Target: a mean nearest-neighbour distance of 2.033 Å for ZnSnO2 (Pm), within 0.002 Å. Setting varied: pressure. Method: PBE+D3(BJ) in VASP 6.6.1. The data set covers 0, 4, 8, 12 and 16 GPa and no other settings.

At 0 GPa, the first run gives 2.077 Å. The current value is too high. The next setting is 8 GPa, because pressure usually brings the atoms closer together. The result is 2.054 Å. A linear estimate from the last two runs gives about 15.3 GPa. We run at the nearest setting, 16 GPa, and get 2.034 Å. This is close enough to 2.033 Å. The search is complete.